Thickness of a film with (110) faces and the mean nearest-neighbour distance of AgGaS2 (I-42d)

In this example, runs with PBEsol in VASP are made at different settings of thickness of a film with (110) faces until the mean nearest-neighbour distance of AgGaS2 (I-42d) lies within 0.0020 Å of 2.2655 Å. The admissible settings are 4, 8, 12 and 16 Å, and no values between them are computed.

At 8 Å, the starting point, the result is 2.2912 Å.

With the value above the target and no trend yet known, the next run is at 4 Å. It yields 2.2643 Å. The result lies within the tolerance of the target value, and the search stops after two runs.